Biaxial strain in the (0001) plane required for a target mean nearest-neighbour distance of Si3N4 (P31c)

At which biaxial strain in the (0001) plane does the mean nearest-neighbour distance of Si3N4 (P31c) reach 1.734 Å, within 0.001 Å? Calculations with PBE in VASP answer this. Calculations are available only at -1.5, -0.75, 0, +0.75 and +1.5 %.

Starting at 0 % gives 1.739 Å.
With the value too high and given that stretching a crystal usually moves its atoms apart, the next run uses -0.75 %. It gives 1.734 Å.
The target 1.734 Å is met within the tolerance, which ends the search after two runs.